Among 13 crystals of space group P-6m2 that contain phosphorus, a crystal is sought with a Young's modulus of 257.66 GPa, within a tolerance of 10.00 GPa. The Young's modulus of each candidate is calculated in turn with PET-MAD-S 1.6, using UPET. The table below lists the volume per atom of each candidate, taken from earlier calculations.

| candidate | volume per atom (Å³) |
|---|---|
| Rb4PBr | 37.66 |
| Al2AsP | 17.10 |
| Ta2AsP | 16.52 |
| TaNbP2 | 15.84 |
| KSnPBr2 | 31.77 |
| Lu4AsPSe3 | 25.67 |
| Sr2Y2P2C | 27.16 |
| Ca2Y2P2C | 24.71 |
| K2ZnCdP2 | 26.01 |
| AlGaIn2Sn8P4 | 24.11 |
| KHfPBr2 | 30.80 |
| Ta2Nb3P5 | 15.87 |
| Rb4PCl | 35.95 |

In earlier results for crystals of space group P-6m2 that contain phosphorus, the volume per atom and the Young's modulus mostly move in opposite directions, those with a larger volume per atom having a lower Young's modulus. This serves as a guide to the choice. The search begins with K2ZnCdP2, whose Young's modulus is calculated to be 63.59 GPa. Being too low, this value points to a crystal with a smaller volume per atom. TaNbP2, with 15.84 Å³, is calculated next and gives 279.84 GPa. A straight line through the preceding two results meets the target at a volume per atom of approximately 16.88 Å³. The candidate closest to this is Al2AsP, with 17.10 Å³, and it yields 93.52 GPa. To raise the result, the search moves to a smaller volume per atom, selecting Ta2Nb3P5 (15.87 Å³). The value obtained is 276.59 GPa. Being too high, this value points to a crystal with a larger volume per atom. Ta2AsP, with 16.52 Å³, is calculated next and gives 259.88 GPa. The result matches the target of 257.66 GPa, so this crystal is the one sought.